### ZrCdBr2O2 (P4mm): the pressure required for a given density

The pressure at which the density of ZrCdBr2O2 (P4mm) reaches 6.3 g/cm³, within 0.1 g/cm³, was determined by calculations with r2SCAN+rVV10 in the unnamed plane-wave code. Calculations are restricted to the settings 0, 1, 2 and 4 GPa, and no others can be run.

A first run was made at 0 GPa and gave 5.8 g/cm³. It is known that pressure raises the density. With the current value too low, the search was therefore moved to 1 GPa, where 5.9 g/cm³ was found. By a linear estimate through the last two runs, about 5.0 GPa would be needed. At 4 GPa, the nearest setting available, 6.3 g/cm³ was obtained. With this result the target of 6.3 g/cm³ is reached within the tolerance, and the search was ended after three runs.